### Finding a crystal with a given volume per atom among crystals that contain selenium

We look for a crystal with a volume per atom of 27.07 Å³, within 0.40 Å³, among 12 crystals that contain selenium. Each candidate is calculated separately with PBE, using SIESTA. The mean atomic mass of each candidate is known beforehand and appears in the table below.

```
candidate   structure  mean atomic mass (u)
TaNbSe5            Pm                    96
Sn5Se3S2         R-3m                    89
Ga2CdSe4          I-4                    81
Zn8TeSe2S5         Pm                    61
Zn2SeO           Cmmm                    56
CdHgTeSe         Pmm2                   130
Mg3ZnSe4         R-3m                    57
Ge6SnTe6Se         Cm                   100
MgZnSe2          R-3m                    62
TaBiSe4          Cmmm                   118
Zn2HgTe2Se       P3m1                   111
YSe         rock salt                    84
```

Earlier results for crystals that contain selenium show that those with a higher mean atomic mass mostly have a larger volume per atom. This trend guides the choice of the next candidate. We begin with TaNbSe5, for which the calculation gives 28.70 Å³. Since the last result is too high, Sn5Se3S2 is chosen next for its lower mean atomic mass of 89 u. The calculation gives 27.21 Å³. This is the crystal the search was looking for, so no further candidates need to be checked.